We sought, among 8 crystals of three elements, a crystal with a band gap of 4.92 eV, within 0.20 eV. The band gap was calculated for one candidate at a time with PBE in VASP. Earlier calculations provide the formation energy for every candidate. These values are collected in the following table.

```
candidate  structure  formation energy (eV/atom)
Eu2SeS          R-3m                       −2.11
ScAgSe2     I4_1/amd                       −1.02
Y2Si2O7         C2/m                       −3.26
RbSrCl3       P4/mbm                       −2.30
Y2InN3          C2/m                       −1.05
Mn3Fe4Pt      P4/mmm                        0.07
ZrGeO4        Pmc2_1                       −2.37
Na3SbS4      P-42_1c                       −0.77
```

Among crystals of three elements, a higher formation energy has in earlier results mostly gone with a smaller band gap. The selection of candidates was guided accordingly. The calculation for Mn3Fe4Pt, the first candidate, gives 0.00 eV. The value lies below the target. The next candidate, ZrGeO4, has a lower formation energy of −2.37 eV/atom and yields 2.10 eV. As the result falls short of the target, we turned to Y2Si2O7, whose formation energy is lower (−3.26 eV/atom). The calculated value is 4.87 eV. Its value matches the target of 4.92 eV within the tolerance, so this is the crystal being looked for.